The aim is to find which of 8 crystals with the rock-salt structure has a minimum direct gap of 5.065 eV to within 0.200 eV. Candidates are taken one at a time and calculated with AM05 in ABINIT 10.8.3. Each candidate's mean atomic mass is already available and is shown in the table.

| candidate | mean atomic mass (u) |
|---|---|
| PbS | 119.6 |
| BN | 12.4 |
| CsBr | 106.4 |
| RbBr | 82.7 |
| NaCl | 29.2 |
| BaO | 76.7 |
| PbSe | 143.1 |
| TlCl | 119.9 |

In crystals with the rock-salt structure, as earlier results show, the minimum direct gap mostly decreases as the mean atomic mass becomes higher. This served as our guide in the search. The search begins with TlCl. Its minimum direct gap is 2.435 eV. The last result falls short, so we go to BaO, where the mean atomic mass is lower (76.7 u). The calculation gives 1.970 eV. The result for BaO moved away from the target, against the rule of thumb, so the mean atomic mass is not all that counts. We continue the search. Since the value is too low, the next choice is BN, with a lower mean atomic mass of 12.4 u. Its result is 5.925 eV. A straight-line estimate through the latest two results gives a mean atomic mass of about 26.4 u. Of the candidates not yet calculated, NaCl lies nearest, at 29.2 u, and yields 5.029 eV. That matches the target of 5.065 eV, and the search stops after four runs.